We looked for the strain along [0001] under uniaxial stress at which the volume per atom of Ga2InN3 (R3) comes to 13.07 Å³, give or take 0.01 Å³. All runs were done with PET-OMat-S in UPET. Runs exist for -0.8, 0, +0.8 and +1.6 % and for no other settings.

The first run, at 0 %, gives 13.14 Å³. So far the result is too high. We know that stretching a crystal usually gives it more volume, so the search moves to -0.8 %. That run gives 13.08 Å³. This lands within the tolerance around the target of 13.07 Å³, so no further runs are needed.